We determine the biaxial strain in the (001) plane at which the in-plane stress of ScGeSbTe4 (I-4m2) reaches -1.5 GPa, within 0.2 GPa, using PET-OMAD-S calculations in UPET. Calculations are available only at -1.5, -0.75, +0.75 and +1.5 %.

At -0.75 %, the first calculation yields -1.0 GPa.

The value so far is too high. Since more stretching needs more tensile stress, the next run used -1.5 %, which gave -2.2 GPa. The target of -1.5 GPa lies between the results for -1.5 % and -0.75 %, which are neighbouring settings, but neither is within the tolerance. The closer one is -0.75 %, with -1.0 GPa. Linear interpolation between the two reaches the target at about -1.06 %.